Screening films with (110) faces for a chosen electron affinity

We search 12 films with (110) faces for an electron affinity of 2.35 eV, within 0.10 eV, calculating one candidate after another with HSE06@PBE in GPAW. Structure relaxation was done first, with PBEsol, and the values here build on those structures.

We already have the band gap for all candidates from earlier calculations. Here they are.

```
candidate	crystal structure	film	band gap (eV)
YNbO4(110)	C2/c	9.5 Å	5.366
AlAgSe2(110)	I-42d	10.4 Å	2.651
Si3GeC2(110)	C222_1	13.6 Å	1.093
GaN(110)	zinc blende	4.9 Å	2.422
Si2N2O(110)	Cmc2_1	18.8 Å	5.294
Ga2SbAs(110)	–	8 Å, Sb at the surface	1.086
MgO(110)	rock salt	14.9 Å	3.733
MgPbSe2(110)	–	9 Å, Mg at the surface	1.749
HfSiO4(110)	I4_1/amd	4.6 Å	5.791
Cd3Te2Se(110)	–	14 Å, Se at the surface	1.692
KInS2(110)	I-42d	7.6 Å	3.168
Na2HF(110)	P4/mmm	7.0 Å	4.601
```

For films with (110) faces, earlier results point to a pattern: when the band gap is larger, the electron affinity is mostly smaller. We choose candidates with that in mind.

The first calculation, for KInS2(110), gives an electron affinity of 2.61 eV. Above the target, so a larger band gap is next: Na2HF(110) with 4.601 eV. Result: 0.69 eV. Drawing a line through the last two points, the target sits near a band gap of 3.362 eV. MgO(110) comes closest with 3.733 eV and gives 2.25 eV. That matches the target 2.35 eV within the tolerance, so this is the crystal we wanted.